Which strain along [0001] under uniaxial stress brings the mean nearest-neighbour distance of SiC (R3m) to 1.8907 Å, give or take 0.0010 Å? Runs with Tersoff in LAMMPS settle it. The available runs cover -2, -1, 0, +1 and +2 % and nothing in between.

A first run at 0 % returns 1.8876 Å. The value so far is too low. Since stretching a crystal usually moves its atoms apart, the next setting to try is +2 %, which gives 1.8930 Å.

A straight line through the last two runs reaches the target at about +1.1 %. The nearest available setting is +1 %, which gives 1.8903 Å. This lies close enough to the target to end the search.